The question is which pressure brings the maximum zone-centre phonon frequency without LO shift of C11F7 (C2/m) to 2243 cm⁻¹, within 3 cm⁻¹. It is answered by rVV10 calculations carried out with the unnamed plane-wave code. Runs are available at 0, 2, 4 and 8 GPa and at no intermediate or further settings.

At 0 GPa, the first calculation gives 2230 cm⁻¹. With the first run at the edge of the range giving too low a value, the search could only move in one direction. 4 GPa was therefore used next and gave 2259 cm⁻¹. A straight line through the last two runs reaches the target at about 1.8 GPa. The nearest available setting is 2 GPa, which gives 2245 cm⁻¹. The result is within the tolerance, which ends the search. In total, three runs were needed.